**A search of crystals that contain iodine for a given band gap**

Calculations with GFN1-xTB in tblite are used to search 9 crystals that contain iodine for one with a band gap of 2.92 eV, within 0.02 eV. Only one candidate is calculated at a time. For each candidate, the volume per atom has been calculated previously. These values are collected in the table.

```
candidate    structure  volume per atom (Å³)
Cu2HgI4          I-42m                  33.5
Ag2IBr          P4/nmm                  27.1
CuI           wurtzite                  29.7
AgI           wurtzite                  36.0
CdCuAgI4           I-4                  35.4
Ag2IBr            P4mm                  29.3
Cu3I2Br             Cm                  28.0
CuI        zinc blende                  29.7
LiAg3I4          P-43m                  34.5
```

Among crystals that contain iodine, a larger volume per atom has mostly been found to go with a larger band gap. The choice of candidates is guided accordingly. The first candidate is Ag2IBr (P4mm), and its band gap is found to be 2.44 eV. The value lies below the target. A candidate with a larger volume per atom is therefore needed, and Cu2HgI4, with 33.5 Å³, is calculated, giving 2.87 eV. A straight line through the last two results puts the target at a volume per atom of about 34.0 Å³. Of the remaining candidates, LiAg3I4 comes nearest (34.5 Å³), and it gives 2.91 eV. This result is within the tolerance of the target, so the search among the crystals is complete.